### Which of the crystals of space group I-4 reaches a target minimum direct gap

We search among 11 crystals of space group I-4 for one with a minimum direct gap of 2.6 eV within 0.1 eV, computing one candidate at a time with TASK in VASP 6.6.1. We first relax all structures with r2SCAN and then run the calculations on them.

We start from the mean atomic mass, which is known for all candidates:

| candidate | mean atomic mass (u) |
|---|---|
| AlPO4 | 20.3 |
| Cu2ZnSnS4 | 54.9 |
| AlPSe4 | 62.3 |
| Cd2GeSnAs4 | 89.5 |
| YScV2O8 | 30.3 |
| YV2GaO8 | 32.4 |
| ZnCu2GeS4 | 49.2 |
| Zn2GeSnAs4 | 77.7 |
| YV2AlO8 | 28.8 |
| AlPS4 | 31.0 |
| LuYV2O8 | 41.1 |

Among crystals of space group I-4, a higher mean atomic mass has mostly gone together with a smaller minimum direct gap in earlier results, and the search makes use of this.

For Zn2GeSnAs4, the first candidate, we obtain a minimum direct gap of 1.0 eV. Since the result is too low, we go to a lower mean atomic mass: AlPSe4, at 62.3 u, gives 2.6 eV. With its value inside the tolerance around the target of 2.6 eV, this crystal completes the search after two runs.